The biaxial strain in the (0001) plane at which AlBN2 (R3m) has the wanted minimum direct gap

Which biaxial strain in the (0001) plane puts the minimum direct gap of AlBN2 (R3m) at 4.445 eV, within 0.010 eV? Calculations with r2SCAN in VASP 6.6.1 settle it. Geometries come from an earlier relaxation with PBEsol. Runs are only available at -2, -1, 0, +1 and +2 %.

At -1 % the result is 4.490 eV.

Too high, but one run can't show which way to move. A second run at 0 %: 4.540 eV.

The last two runs, joined by a straight line, put the target near -1.9 %. The closest available, -2 %, gives 4.418 eV.

Neither -2 % nor -1 % gets within the tolerance of the target, although 4.445 eV lies between their results and no setting exists between them. -2 % is closest with 4.418 eV, and interpolating between the two gives about -1.6 %.

For reference, here are all the runs in the order they were made.

```
strain (%)	minimum direct gap (eV)
-1	4.490
0	4.540
-2	4.418
```